### Searching over the pressure for a target mean nearest-neighbour distance in Sn3N4 (Fd-3m)

Our question concerns Sn3N4 (Fd-3m): for which pressure is its mean nearest-neighbour distance equal to 2.0933 Å, within a tolerance of 0.0020 Å? We answer it by calculation, using GPAW with PBEsol. The calculations can be carried out only at the following settings: 0, 3, 6, 9 and 12 GPa.

Our starting point is 3 GPa, which gives 2.1052 Å. Our result is too high, and we use what is known to decide the next step. As pressure usually brings the atoms closer together, the appropriate setting is 9 GPa. With it we obtain 2.0831 Å.

If we draw a straight line through the last two runs, it meets the target at roughly 6.2 GPa. We therefore take the nearest available setting, 6 GPa, and obtain 2.0938 Å. The result meets the target of 2.0933 Å within the tolerance, and no further runs are needed.